Finding a crystal of the right shear modulus among crystals that contain aluminium

The task is to find which of 15 crystals that contain aluminium has a shear modulus of 23 GPa, within 3 GPa. The shear modulus is calculated for one candidate at a time, with PET-OMAD-S in UPET.

We begin from the formation energies obtained in earlier calculations, shown for each candidate in the table that follows.

| candidate | structure | formation energy (eV/atom) |
|---|---|---|
| Li4Al2CdPd | R3m | −0.3676 |
| ZnAl2SnN4 | Pm | −0.7178 |
| TiAlCu2 | Heusler | −0.3249 |
| Al6P5N | P31m | −0.6466 |
| AlBAsN | R3m | −0.6110 |
| TiTaNbAl5 | P4/mmm | −0.3094 |
| Al2Ru | Fddd | −0.6873 |
| AlPt5P | P4/mmm | −0.6387 |
| Al2Ga4Sb3P3 | P3m1 | −0.1860 |
| BaNaAl8 | Cmmm | −0.0568 |
| AlAgAu | R3m | −0.1604 |
| AlGa2Sb2As | Cm | −0.1835 |
| Al2Cu2Se3S | C2 | −0.6537 |
| AlGa2AsPN | C222_1 | −0.4631 |
| Al2CuRu | P4/mmm | −0.5277 |

Earlier results for crystals that contain aluminium show that those with a higher formation energy mostly have a lower shear modulus, and we use this to guide the choice of the next candidate.

TiAlCu2 is calculated first, and its shear modulus is 50 GPa.

That is too high, so the next candidate should have a higher formation energy: BaNaAl8, with −0.0568 eV/atom, which gives 25 GPa.

The search is thus finished after two runs, since this crystal is the one we set out to find.